Using VASP and PBE, we search for the share of Ga replaced by Al at which Ga3InO6 (R3) reaches a formation energy of -1.7203 eV/atom within 0.0400 eV/atom. Calculations are available only at the following settings: 0, 33.3, 66.7 and 100 %.

Starting at 66.7 %, the calculation yields -2.3075 eV/atom. This is too low. With one point we cannot tell which way to go, so a second run is made at 100 %. It gives -2.5989 eV/atom. That step went the wrong way, so the next run is at 33.3 %, on the other side. It gives -2.0194 eV/atom. Continuing in the same direction to 0 % gives -1.7274 eV/atom. Here the result meets the target within the tolerance, and the search is complete after four runs.

For reference, all runs from this exercise are collected here in the order they were carried out.

```
share replaced (%),formation energy (eV/atom)
66.7,-2.3075
100,-2.5989
33.3,-2.0194
0,-1.7274
```